Which of 9 crystals that contain indium had a band gap of 0.790 eV, within 0.050 eV? The band gap was calculated for one candidate at a time with PBE+D3 in GPAW. The atomic positions and cells came from an earlier relaxation with PBE.

Each candidate's mean atomic mass was already available and is listed below.

| candidate | structure | mean atomic mass (u) |
|---|---|---|
| AlGaIn2Sb4 | P1 | 102 |
| In4Sb3As | Amm2 | 112 |
| GaIn2Sb2As | Imm2 | 103 |
| Al2Ga2InAs2P3 | Cm | 55 |
| In2O3 | Ia-3 | 56 |
| GaInP2 | P-4m2 | 62 |
| Al4GaInAs4P2 | Pmm2 | 55 |
| AlInP2 | F-43m | 51 |
| In2Cu2Se3S | C2 | 78 |

Earlier results for crystals that contain indium showed that those with a higher mean atomic mass mostly had a smaller band gap, and this guided the choice.

The first candidate was GaIn2Sb2As, with a band gap of 0.000 eV.

Since the value was below the target, GaInP2 was tried next, with a lower mean atomic mass of 62 u. The result was 0.781 eV.

This was the crystal in question, since its value lay within the tolerance of the target.